This search looks for the pressure that brings the lattice parameter b of NbWMo2S8 (Pmm2) to 11.2240 Å, with a tolerance of 0.0200 Å, using GFN1-xTB calculations run in tblite 0.8.0. The available settings for this search are 0, 1.5, 3 and 6 GPa, so the answer has to be taken from these alone.

The initial setting is 6 GPa, and it gives 10.9465 Å.

Because pressure usually shortens the lattice parameters, a result that is too low tells us which side of the range to try next. We therefore choose 1.5 GPa and obtain 11.2157 Å. This lies within the tolerance, which completes the search.